The aim of this search is to find the pressure at which the lattice parameter c of FeNi4Ru3 (R-3m) reaches 12.520 Å, within 0.008 Å. The question is answered with PBE calculations in VASP. It should be kept in mind that the runs are restricted to the settings 0, 2.5, 5 and 7.5 GPa.

Starting at 2.5 GPa, the calculation returns 12.624 Å.

So far the value is too high. Since pressure usually shortens the lattice parameters, the next setting should lie on the side that corrects this, and 7.5 GPa was chosen. It gave 12.525 Å.

This is within the tolerance, and the search ends here after two runs.